The question is at what strain along [001] under uniaxial stress the effective electron mass of Zr2SiGeO8 (I-4) equals 1.65 mₑ, give or take 0.01 mₑ. Each run is a PBEsol calculation in GPAW. Keep in mind that runs are restricted to -3.6, -2.4, -1.2 and 0 %.

The search begins at 0 %, with a result of 1.62 mₑ. We started at the end of the range, and the result came out too low. That leaves settings on one side only. Next is −2.4 %, which gives 1.74 mₑ.

Since the target falls between −2.4 % and 0 %, we try −1.2 %, in between, and get 1.69 mₑ. The search ends without a match. The target of 1.65 mₑ falls between the results for −1.2 % and 0 %, two neighbouring settings, and neither result is close enough. 0 % comes nearest with 1.62 mₑ. Interpolating linearly puts the target at about −0.5 %.